We want the band gap of Ge7SnSe6S2 (Pm) to be 1.270 eV, within 0.030 eV. The question is which biaxial strain in the (001) plane gives this. Calculations with PBE0@PBE in GPAW 26.7.0 answer it. The crystal structures were relaxed beforehand with rev-vdW-DF2. The runs can be done at -1.6, -0.8, 0 and +0.8 %. No other settings are possible.

The first setting is 0 %. The value there is 1.626 eV. We are too high, but one run cannot show the way. The next run is at +0.8 %. It gives 1.809 eV. By a linear estimate, the target is reached at about -1.56 %. We take -1.6 %, the nearest setting. The run gives 1.270 eV. This value is close enough to the target of 1.270 eV. The search stops here.